The aim was to find the strain along [010] under uniaxial stress at which the effective hole mass of SnSiO4 (P2) came to 4.211 mₑ, within 0.030 mₑ. The runs used PBEsol+D3 in SIESTA 5.4.2. The calculations started from structures that had already been relaxed with r2SCAN. Only a fixed set of settings was available for the simulations: -2, -1, 0, +1 and +2 %.

The first run, at 0 %, gave 4.481 mₑ. The value was above the target, but one run gave no direction, so the next was made at +2 %, giving 4.211 mₑ. That was close enough to 4.211 mₑ, and the search ended after two runs.